# Worked example: the strain along [111] under uniaxial stress at which ZnS (zinc blende) reaches a given birefringence

We wish to know the strain along [111] under uniaxial stress at which the birefringence of ZnS (zinc blende) comes to 0.0205, give or take 0.0020. Calculations with PBEsol, carried out in VASP 6.6.1, will settle the question. The calculations can be carried out only at the following settings: -0.75, 0, +0.75 and +1.5 %.

We begin at 0 % and obtain 0.0000.

The value is below the target. One run alone does not show the direction to move in, so we try +0.75 % next and obtain 0.0101.

A straight line through the last two runs reaches the target at about +1.52 %. The nearest available setting is +1.5 %, which gives 0.0203.

This lies within the tolerance, so we are finished after three runs.